## Matching a required density within a set of crystals that contain palladium

The objective was a density of 10.8 g/cm³, within 0.2 g/cm³, from one of 12 crystals that contain palladium. Candidates were calculated one after another in VASP with PBE. Known values of the mean atomic mass for the candidates are tabulated below.

| candidate | mean atomic mass (u) |
|---|---|
| Cu3Pd7 (C2) | 94 |
| PdIr3SiGe (Pmma) | 131 |
| TiNiPd2Si4 (Pm) | 54 |
| Fe14CoPd (Pm-3m) | 59 |
| LaGa2Pd (Cmmm) | 96 |
| NiPd2RuGe2 (P-4m2) | 86 |
| In2Cu3PdSn2 (Pm) | 96 |
| Pd2Si3 (P-3m1) | 59 |
| InPd3 (I4/mmm) | 109 |
| K2PdCl6 (Fm-3m) | 44 |
| Co2Pd2Si3Ge (Pm) | 61 |
| MnFe3Pd2Pt2 (P4mm) | 103 |

The candidates were ordered using a trend found in earlier results for crystals that contain palladium: those with a higher mean atomic mass mostly had a higher density.

The search started with NiPd2RuGe2, which gave 9.7 g/cm³. Too low. The next candidate, LaGa2Pd, had a higher mean atomic mass (96 u) and gave 7.3 g/cm³. The result for LaGa2Pd moved away from the target, contrary to the rule of thumb, so the mean atomic mass was not all that counted. The search continued. Since the value fell short of the target, InPd3 was chosen for its higher mean atomic mass of 109 u. The result was 10.9 g/cm³. This crystal fulfilled the target, 10.8 g/cm³, and the search ended after three runs.